For FeCoNi (Amm2), the biaxial strain in the (001) plane is sought at which the in-plane stress equals 5.0 GPa to within 1.0 GPa. The runs were made in VASP 6.6.1 with PBEsol. The runs are limited to -3, -1.5, +1.5 and +3 %, and no other settings can be calculated.

A first run was made at +3 %, giving 8.8 GPa. The value obtained so far is too high. Since more stretching needs more tensile stress, the next run is made with -1.5 %, which gives -4.7 GPa. According to a straight line through the last two points, the target lies at about +1.7 %. A run at the nearest setting, +1.5 %, yielded 4.7 GPa. The result lies within the tolerance of the target, and no further runs are made. In total, three runs were required.